### Finding the share of O replaced by N that gives Si3GeO8 (C2/m) a chosen lattice parameter b

We want the share of O replaced by N that brings the lattice parameter b of Si3GeO8 (C2/m) to 5.5021 Å, to within 0.0020 Å. Calculations with PET-OMat-S in UPET are used to find it. The workflow can run calculations only at 0, 4.17, 6.25 and 12.5 %.

At 12.5 %, the first calculation gives 5.5318 Å. With the first result too high and the first setting already at the edge of the range, there is only one direction left to search. Running 6.25 % next gives 5.5100 Å. From a straight line through the last two points, the target should lie near 4.0 %. The nearest setting we can use is 4.17 %, and it gives 5.5034 Å. With that, the target is reached within the tolerance and the workflow stops.

The table below lists every run described above, in the order in which it was made.

| share replaced (%) | b (Å) |
|---|---|
| 12.5 | 5.5318 |
| 6.25 | 5.5100 |
| 4.17 | 5.5034 |